Question: which of 11 crystals that contain ruthenium reaches a density of states at the Fermi level of 0.580 states/eV per atom, within 0.040 states/eV per atom? Candidates are taken one by one and calculated with PBEsol in VASP 6.6.1.

Each candidate's mean atomic mass is known beforehand:

```
candidate          structure  mean atomic mass (u)
CoRuSi4               P4/mmm                    45
NbRuO4                  Cmmm                    43
HfRu2PbO6             P4/mmm                    68
RuMoP                  P-62m                    76
TiTaRu2              Heusler                   108
RuWO5                   Amm2                    52
SrZrRuPbO6               I-4                    58
CoCu4Ru               P4/mmm                    69
CoRhRu                  P3m1                    88
RuPbO3      cubic perovskite                    71
TaRu2W               Heusler                   142
```

The choice is guided by a trend seen earlier for crystals that contain ruthenium. Those with a higher mean atomic mass mostly show a higher density of states at the Fermi level. First calculated: TiTaRu2, giving 0.843 states/eV per atom. The result is too high. We move to a crystal with a lower mean atomic mass, CoRhRu (88 u), which gives 1.284 states/eV per atom. Against expectation, the result for CoRhRu is further off. So more than the mean atomic mass matters, and we keep searching. Since the value lies above the target, we take CoRuSi4, whose mean atomic mass is lower at 45 u. Its result is 0.417 states/eV per atom. The linear estimate from the last two results is a mean atomic mass of about 53 u. The closest remaining candidate is RuWO5 (52 u). It gives 0.238 states/eV per atom. The calculation for RuWO5 moved away from the target. The mean atomic mass does not decide everything, and the search continues from here. Since the value lies below the target, we take RuPbO3, whose mean atomic mass is higher at 71 u. Its result is 0.585 states/eV per atom. That matches the target 0.580 states/eV per atom within the tolerance, and the search ends after five runs.